# Search over biaxial strain in the (11-20) plane for a chosen density of GaInAsP (P3m1)

At which biaxial strain in the (11-20) plane does the density of GaInAsP (P3m1) reach 4.99 g/cm³, within 0.01 g/cm³? I answer this with PBEsol calculations in VASP. Only the following settings can be used for a run: -0.5, 0, +0.5 and +1 %.

I start at 0 %, which gives 5.02 g/cm³.

So far the result has been too high. Stretching a crystal usually lowers its density, which is why I chose +0.5 % for the next run. The result was 4.99 g/cm³. That is within the tolerance, so the search stops here.